**How to tune the volume per atom of MgCdTe2 (P-4m2) through the strain along [001] under uniaxial stress**

Our goal is a volume per atom of 34.22 Å³ for MgCdTe2 (P-4m2), within 0.01 Å³, and the setting we can change is the strain along [001] under uniaxial stress. We find it by running PBEsol calculations in SIESTA 5.4.2. We cannot choose any setting we like here. The only ones we can run are -2.4, -1.6, -0.8 and 0 %.

To start, we run the calculation at 0 %. It gives 34.36 Å³.

At this point the result is too high. Here a basic fact helps us: stretching a crystal usually gives it more volume. Following it, we choose −1.6 % for the next run and obtain 34.26 Å³.

The last two runs define a straight line, and that line reaches the target near −2.24 %. The closest setting on offer is −2.4 %. It gives 34.22 Å³.

This is within the tolerance, so we stop. In total the search needed three runs.

For reference, here are all the runs from this example, listed in the order they were made.

```
strain (%)  volume per atom (Å³)
0                          34.36
−1.6                       34.26
−2.4                       34.22
```